This search looks for the biaxial strain in the (10-10) plane at which the minimum direct gap of Cd2SeS (P3m1) hits 0.587 eV to within 0.010 eV, using PBE as implemented in Quantum ESPRESSO. Runs are possible only at 0, +0.8, +1.6 and +2.4 %.

Starting point: 0 %, which gives 0.618 eV. Because the first run already used an extreme setting and its value was too high, the search can only move in one direction. We tried +1.6 % next, which gives 0.486 eV. With the target bracketed by the runs at 0 % and +1.6 %, +0.8 % is the natural next choice. It gives 0.552 eV. Between the neighbouring settings 0 % and +0.8 % the result passes through 0.587 eV, but neither run lands within the tolerance. The nearest is 0 % with 0.618 eV. A straight line between the two results puts the crossing at about +0.38 %. No setting is found.